Which of 13 crystals of two elements has a density of 3.1 g/cm³, within 0.6 g/cm³? To answer this, the density is calculated with LDA in SIESTA for one candidate after another. The table below lists the mean atomic mass of each candidate, which is already known.

\begin{tabular}{lrr}
\hline
candidate & structure & mean atomic mass (u) \\
\hline
Si7Ge & R3m & 33.7 \\
Al7Ir & Cmmm & 47.6 \\
HfAl3 & I4/mmm & 64.9 \\
Ti3Ir & Pm-3n & 84.0 \\
MnNi3 & P-6m2 & 57.8 \\
PtW2 & fluorite & 187.6 \\
SnPb & CsCl type & 163.0 \\
AlRh & CsCl type & 64.9 \\
Nb4N3 & I4/mmm & 59.1 \\
Pt3Re & I4/mmm & 192.9 \\
PtRh3 & Cu3Au type & 126.0 \\
Si3C & R3m & 24.1 \\
SnC & P6\_3mc & 65.4 \\
\hline
\end{tabular}

Among crystals of two elements, a higher mean atomic mass has mostly gone together with a higher density in earlier results, and the search uses this to choose the next candidate.

A first calculation for Nb4N3 gives a density of 8.5 g/cm³. That is too high. A candidate with a lower mean atomic mass is needed, so Si3C (24.1 u) comes next and gives 2.8 g/cm³. This crystal meets the requirement, and the search ends here.